## Picking a crystal by its net spin moment per atom from films that contain vanadium

To find which of 12 films that contain vanadium has a net spin moment per atom of 0.198 μB, within 0.020 μB, we run r2SCAN calculations in VASP 6.6.1 on one candidate at a time. The structures used here come from an earlier relaxation with PBE, a different method.

We start from the density of states near the Fermi level values of the candidates, which come from earlier calculations:

```
candidate        crystal structure                     film  DOS within 0.2 eV of the Fermi level (states/eV per atom)
VAl3(100)                   I4/mmm                    3.8 Å                                                      0.670
V3GaCo3Si2(110)                  –  12 Å, Ga at the surface                                                      0.365
V4GaS8(001)                  F-43m                   14.6 Å                                                      0.230
TiVO4(010)                    Cmmm                    9.9 Å                                                      0.256
Sr2VO4(001)                 I4/mmm                   19.2 Å                                                      0.332
VSi2(0001)                  P6_422                    8.5 Å                                                      0.373
VPt3(111)               Cu3Au type                    9.0 Å                                                      1.038
VNi2(010)                     Immm                    5.3 Å                                                      1.063
ZrVW2Si4(010)                    –   10 Å, V at the surface                                                      0.497
VNi2S2(10-11)                    –    8 Å, V at the surface                                                      0.578
TiV3Co3Si2(110)                  –  12 Å, Ti at the surface                                                      0.350
VO2(001)                    rutile                    7.1 Å                                                      0.335
```

We can use a trend from earlier results: in films that contain vanadium, a higher density of states near the Fermi level usually comes with a larger net spin moment per atom. The calculation for ZrVW2Si4(010), the first candidate, gives 0.529 μB. That is too high, so the next crystal should have a lower density of states near the Fermi level: TiVO4(010), with 0.256 states/eV per atom. It gives 0.167 μB. Too low. We pick a crystal with a higher density of states near the Fermi level, Sr2VO4(001) (0.332 states/eV per atom), and get 0.143 μB. This is a step in the wrong direction: Sr2VO4(001) breaks the rule of thumb. More than density of states near the Fermi level matters here, and we keep looking. Since the value is too low, the next candidate has a higher density of states near the Fermi level: VSi2(0001) with 0.373 states/eV per atom, giving 0.291 μB. Too high. We pick a crystal with a lower density of states near the Fermi level, VO2(001) (0.335 states/eV per atom), and get 0.200 μB. This crystal meets the target within the tolerance, and the search ends after five runs.